A search over the biaxial strain in the (001) plane for a target band gap of NaCrP2S7 (C2)

Using VASP at the PBE0 level, I search for the biaxial strain in the (001) plane that brings the band gap of NaCrP2S7 (C2) to 3.520 eV, with a tolerance of 0.008 eV. Before these calculations, I relaxed the crystal structures with a different method, PBE. Calculations were feasible at -1.2, 0, +1.2 and +2.4 % and at no other setting.

I begin at +2.4 %, where I find 3.494 eV.

I began at an extreme of the setting range and obtained a value below the target. That left settings on one side only, and I continued with 0 %, which yielded 3.579 eV.

From a linear estimate based on the last two runs, I expect the target near +1.7 %. I run the closest available setting, +1.2 %, and obtain 3.523 eV.

This matches the target of 3.520 eV within the tolerance, so I stopped the search after three runs.